**Adjusting strain along [0001] under uniaxial stress to reach a target minimum direct gap in Ga2AsP (R3m)**

Target for this search: a minimum direct gap of 1.166 eV for Ga2AsP (R3m), within 0.010 eV, set by choosing the strain along [0001] under uniaxial stress. The runs are done with r2SCAN in GPAW. All structures come from an earlier relaxation with PBE. Runs are possible only at the following settings: 0, +0.8, +1.6 and +2.4 %.

Starting at 0 %, the calculation gives 1.227 eV.

Starting from an end setting gave a result that is too high. The search therefore proceeds in the one direction left open, to +0.8 %, where the result is 1.171 eV.

This lies within the tolerance, so the search ends here.